This search looks among 11 crystals that contain tellurium for a transverse speed of sound of 2.295 km/s within 0.030 km/s. Candidates are taken one by one, and each is calculated with PET-MAD-S 1.6 in UPET 0.3.1.

For all candidates, the mean atomic mass is known in advance:

```
candidate            mean atomic mass (u)
Zn3Te2Se (I-4m2)                       88
MgHgTeSe (Pmm2)                       108
HgZnTe2 (P3m1)                        130
YAg2Te2F (Cmmm)                        96
Mg3Zn3Te5Se (P3m1)                     82
NaSbTeSe (R3m)                         88
GeTe (rock salt)                      100
Cd2Cu4Si2TeSe7 (Cm)                    76
Cd6TeSeS4 (Cm)                         84
Zn6Be4Te6Se3S (Pm)                     73
SnPb3Te2Se2 (R3m)                     144
```

For crystals that contain tellurium, earlier results suggest that the transverse speed of sound is mostly lower where the mean atomic mass is higher. We use this as a guide.

First, Cd6TeSeS4 is calculated, with a result of 2.167 km/s. This is too low, so we move to a crystal with a lower mean atomic mass: Cd2Cu4Si2TeSe7, with 76 u. It gives 1.871 km/s. Contrary to the rule of thumb, Cd2Cu4Si2TeSe7 takes us away from the target. More than the mean atomic mass is at play, so the search continues. Since the result is below the target, the next candidate should have a lower mean atomic mass. We choose Zn6Be4Te6Se3S (73 u), which gives 2.298 km/s. That is within the tolerance, so the search ends with this crystal.